To find a crystal with a transverse speed of sound of 2.748 km/s, within 0.100 km/s, among 10 crystals of space group Im-3m, the candidates are calculated successively with SevenNet-l3i5 in SevenNet 0.13.0. Previous calculations supply the following values of the volume per atom for the candidates.

```json
[
  {"candidate": "Ba4Zr3HfO12", "volume per atom (Å³)": 15.3},
  {"candidate": "CsK3Br4", "volume per atom (Å³)": 36.0},
  {"candidate": "Y4InCu3", "volume per atom (Å³)": 22.9},
  {"candidate": "Ti3Ru5", "volume per atom (Å³)": 14.6},
  {"candidate": "Y4In3Cu", "volume per atom (Å³)": 25.8},
  {"candidate": "Cd7Pd3", "volume per atom (Å³)": 21.8},
  {"candidate": "Al7Pd3", "volume per atom (Å³)": 17.1},
  {"candidate": "Cs3KBr4", "volume per atom (Å³)": 40.5},
  {"candidate": "Ti3Co5", "volume per atom (Å³)": 12.3},
  {"candidate": "YAl3F12", "volume per atom (Å³)": 14.3}
]
```

Earlier results for crystals of space group Im-3m show that those with a larger volume per atom mostly have a lower transverse speed of sound, and this guides the choice of candidates. The first candidate is YAl3F12, for which the transverse speed of sound comes out as 4.009 km/s. The result lies above the target. A candidate with a larger volume per atom is therefore selected, namely Y4In3Cu, at 25.8 Å³, and its calculation yields 1.659 km/s. Drawing a straight line through the two most recent results, the target corresponds to a volume per atom of approximately 20.5 Å³. The closest remaining candidate is Cd7Pd3, at 21.8 Å³, which gives 1.102 km/s. Against the expected tendency, Cd7Pd3 lies further from the target than before. The volume per atom evidently does not determine the outcome on its own, and the search proceeds. Being too low, this value points to a crystal with a smaller volume per atom. Ti3Ru5, with 14.6 Å³, is calculated next and gives 2.707 km/s. With this value, the crystal meets the target of 2.748 km/s and the search is complete after four runs.